### Finding the pressure that gives Rb5ICl4 (P4/mmm) its wanted maximum zone-centre phonon frequency without LO shift

For Rb5ICl4 (P4/mmm), we search for the pressure that yields a maximum zone-centre phonon frequency without LO shift of 180.9 cm⁻¹ within 0.9 cm⁻¹, running MACE-MPA-0 calculations in MACE 0.3.16. Runs are available at 0, 0.5, 1 and 1.5 GPa and at no other settings.

The first run, at 0 GPa, gives 170.1 cm⁻¹. With the first run at the edge of the range and its value too low, every remaining candidate lies on one side. The search turns to 1 GPa and obtains 181.1 cm⁻¹.

This is within the tolerance of the target value, so the search ends. Interpolation between the runs puts exactly 180.9 cm⁻¹ at about 0.982 GPa.